Among 13 crystals that contain rhenium, we look for one whose formation energy comes to -0.18 eV/atom, allowing 0.03 eV/atom either way. We calculate the formation energy with r2SCAN+D3(BJ) in VASP 6.6.1, one crystal at a time. The table below lists the mean atomic mass of each candidate, which is already known:

| candidate | mean atomic mass (u) |
|---|---|
| ReSnSeS3 (P3m1) | 80.0 |
| ReSeS (P-3m1) | 99.1 |
| VReTe2S2 (P-6m2) | 92.7 |
| ReW3Te6Se2 (Pm) | 138.4 |
| Re2WS6 (P-6m2) | 83.2 |
| Re2Mo2SeS7 (P3m1) | 72.3 |
| Re2Te3Se (P2_1/m) | 139.0 |
| ReSnSe2S2 (P3m1) | 87.8 |
| ReMoP2I2 (Pmc2_1) | 99.7 |
| ReTeS (P-6m2) | 115.3 |
| V2ReWS8 (Pmm2) | 60.7 |
| TaReSn2S8 (Pmm2) | 71.8 |
| ReMoS4 (P-3m1) | 68.4 |

Among crystals that contain rhenium, a higher mean atomic mass mostly goes together with a higher formation energy, as earlier results show. This gives us a useful hint for choosing the next candidate.

We begin the search with TaReSn2S8. The result is -0.49 eV/atom. Too low, so next comes ReMoP2I2 with a higher mean atomic mass of 99.7 u, giving -0.01 eV/atom. Joining the last two results with a straight line points to a mean atomic mass near 89.8 u. We choose ReSnSe2S2, whose mean atomic mass of 87.8 u is closest, and get -0.16 eV/atom. That is within the tolerance, which means we have found the crystal we wanted.